Matching a required elastic constant C33 within crystals that contain hafnium

We search 9 crystals that contain hafnium for an elastic constant C33 of 488.28 GPa within 20.00 GPa, running WC in SIESTA on one candidate after another.

The following table gives the volume per atom of the candidates, taken from earlier calculations.

| candidate | volume per atom (Å³) |
|---|---|
| HfO2 (P4_2/mnm) | 12.4 |
| HfCdN2 (I4_1/amd) | 12.6 |
| CsKHfF6 (P3m1) | 17.3 |
| HfGeO4 (I-4m2) | 12.5 |
| Li2HfF6 (P-31m) | 11.0 |
| CsHfTlF6 (P3m1) | 17.5 |
| HfO2 (rutile) | 12.4 |
| HfN (WC type) | 11.8 |
| HfO2 (P4_2/nmc) | 10.9 |

For crystals that contain hafnium, earlier results link a larger volume per atom to a lower elastic constant C33 in most cases, and the search follows this trend. First, CsKHfF6 yields 37.76 GPa. Too low. The next choice is HfO2 (P4_2/mnm), with a smaller volume per atom of 12.4 Å³, and it returns 488.53 GPa. That value meets the target, which identifies this crystal and ends the search.